## Finding the pressure that gives BiSbTe3 (P2/m) a target band gap

The target here is a band gap of 0.39 eV for BiSbTe3 (P2/m), accepted within 0.01 eV. Runs at different values of the pressure are calculated with r2SCAN+D4 in VASP until one meets it. No run can be made at settings other than 0, 0.5, 1 and 1.5 GPa.

The starting point is 0 GPa, and the result there is 0.51 eV.
The first run used the setting at one end of the available range, and its result was too high. Only settings on one side of it remain, so the next run uses 1 GPa, which gives 0.39 eV.
This value matches 0.39 eV within the tolerance, which ends the search.